Among 16 crystals of three elements, one with a band gap of 2.642 eV, to within 0.100 eV, is sought. Each candidate is calculated in turn with PBE+D3 in Quantum ESPRESSO. The crystal structures were relaxed beforehand with PBE. The mean atomic mass is already known for each candidate:

```
candidate,structure,mean atomic mass (u)
AlCuS2,I-42d,39
GaIn5As6,P3m1,91
SiGe5N8,I-4,36
Zn2SeS,P-4m2,60
MgHg2N2,P-3m1,91
Na2SeO,P-6m2,35
AlInO3,R3c,38
AlIn3Sb4,Pmm2,107
AlInAg2,Pmm2,89
Si2GeO6,C222,25
MgZnO2,P-4m2,30
Si2GeC,P-4m2,35
GaInP2,P3m1,62
MgCu2N2,P-3m1,36
GeSnO4,I-4,43
SiGeO4,Cmmm,27
```

Earlier results for crystals of three elements show that those with a higher mean atomic mass mostly have a smaller band gap. This trend guided the choice of candidates.

For Na2SeO, the first candidate, the band gap comes out as 0.321 eV. With the value too low, the next candidate is Si2GeO6, with a lower mean atomic mass (25 u). It yields 4.511 eV. By a straight line through the two latest results, the target lies near a mean atomic mass of 29 u. The nearest remaining candidate is MgZnO2, with 30 u, which gives 1.917 eV. A straight line through the last two results puts the target at a mean atomic mass of about 29 u. SiGeO4 comes nearest among those left, at 27 u, and gives 2.646 eV. SiGeO4 yields 2.646 eV and ends the search after four runs.